MgPbS2 (P3m1): finding the right pressure for a target mean nearest-neighbour distance

So for MgPbS2 (P3m1), we're looking for the pressure where the mean nearest-neighbour distance comes out at 2.5121 Å, within 0.0050 Å. The runs are optB86b-vdW, done in VASP. Runs are possible at 0, 2, 4 and 8 GPa. That's the full list.

Start with 0 GPa. It comes out at 2.5467 Å. Right now we are too high. Here is the physics: pressure usually brings the atoms closer together. That points to 4 GPa. The result is 2.4846 Å. Draw a straight line through the last two runs. It hits the target at about 2.2 GPa. The nearest setting we can use is 2 GPa. There we get 2.5130 Å. This one is within the tolerance. So we are finished. It took three runs.